# Target minimum direct gap among crystals that contain aluminium

Which of 15 crystals that contain aluminium has a minimum direct gap of 3.3 eV, within 0.2 eV? I calculate the minimum direct gap with PBEsol in SIESTA, one candidate at a time.

The volume per atom of each candidate is known from earlier calculations and is listed below.

```
candidate     structure  volume per atom (Å³)
Sc2AlIn2N5         C2/m                  11.3
ScAl2InN4            Pm                  12.6
AlTlAsP             R3m                  25.3
Al3Sb2As          I-4m2                  27.4
AlAgS2             P3m1                  18.1
AlGaSbP            Pmm2                  24.7
AlIn2SbP2          Imm2                  26.9
TaAlO4           Cmc2_1                  11.8
AlGaAsP              Cm                  21.8
LaYAl2O6           Imm2                  10.5
Al3BN4            P-43m                   9.3
AlN         zinc blende                  10.5
AlGaAg2Te4          I-4                  30.1
AlPSe4              I-4                  25.7
LaAl2BiO6          Imm2                  10.9
```

Earlier results for crystals that contain aluminium show that those with a larger volume per atom mostly have a smaller minimum direct gap. I used this to choose among the candidates.

For LaAl2BiO6, the first candidate, I get 2.9 eV.

That is too low, so I take a crystal with a smaller volume per atom next: Al3BN4, with 9.3 Å³. It gives 3.2 eV.

This crystal meets the target of 3.3 eV, which ends the search.